Among 11 crystals that contain germanium, the one with a minimum direct gap of 1.05 eV is to be found, to within 0.10 eV. The candidates are calculated one at a time in the unnamed code with r2SCAN. The table below gives the mean nearest-neighbour distance for each candidate, as obtained in earlier calculations.

| candidate | structure | mean nearest-neighbour distance (Å) |
|---|---|---|
| Si2GeSnO8 | Cmmm | 1.8188 |
| Si4GeSn2C5 | Cm | 1.9626 |
| CaHgGeSe3 | P-6 | 2.6062 |
| MgGeN2 | I-42d | 1.9222 |
| Ge2As2O | Cmc2_1 | 2.0581 |
| Zr3GeO8 | Pmmm | 2.1253 |
| Si3Ge11 | Cm | 2.4158 |
| Zr2GeO6 | P-3m1 | 2.0833 |
| Zr4PdPt3Ge4 | P-43m | 2.6630 |
| Hf3GeO8 | Immm | 1.9742 |
| MgSc2GeO6 | P2_1/c | 1.9366 |

Among crystals that contain germanium, a larger mean nearest-neighbour distance has mostly been found together with a smaller minimum direct gap in earlier results. The search is guided by this rule.

The first candidate is Hf3GeO8, for which a minimum direct gap of 2.94 eV is obtained. This result is too high, so a crystal with a larger mean nearest-neighbour distance is chosen next: Zr3GeO8, whose mean nearest-neighbour distance is 2.1253 Å. It gives 1.60 eV. A larger mean nearest-neighbour distance should bring the value down, so CaHgGeSe3 is chosen, with 2.6062 Å. Its result is 1.54 eV. The result lies above the target. For this reason Zr4PdPt3Ge4 is taken next, as its mean nearest-neighbour distance is larger (2.6630 Å). A value of 1.08 eV is obtained. A value of 1.08 eV is found for Zr4PdPt3Ge4, which is close enough to 1.05 eV. The search ends here, after four runs.